A search is made among 9 crystals that contain arsenic for a cohesive energy of 1.767 eV/atom, within 0.060 eV/atom. One candidate at a time is calculated, with Hartree-Fock in VASP 6.6.1. The crystal structures had been relaxed with a different method, HSE06, before these calculations. Listed below is the mean atomic mass of each candidate, known beforehand.

```
candidate          mean atomic mass (u)
GaCdAsS (R3m)                      72.3
AlB2SbAs2 (P3m1)                   53.4
AlCdAsS (R3m)                      61.6
B2AsP (Cm)                         31.9
B4AsP3 (Cm)                        26.4
AsNO (I2_12_12_1)                  35.0
ZnInAsTe (R3m)                     95.7
BAs (wurtzite)                     42.9
ZnAlAsSe (R3m)                     61.6
```

Earlier results for crystals that contain arsenic show that those with a higher mean atomic mass mostly have a lower cohesive energy. This was used to guide the choice.

For AlB2SbAs2, taken first, the cohesive energy is 2.233 eV/atom. The result is too high, so a crystal with a higher mean atomic mass is taken next: GaCdAsS, with 72.3 u. It gives 1.741 eV/atom. With 1.741 eV/atom, GaCdAsS meets the target. This took two runs.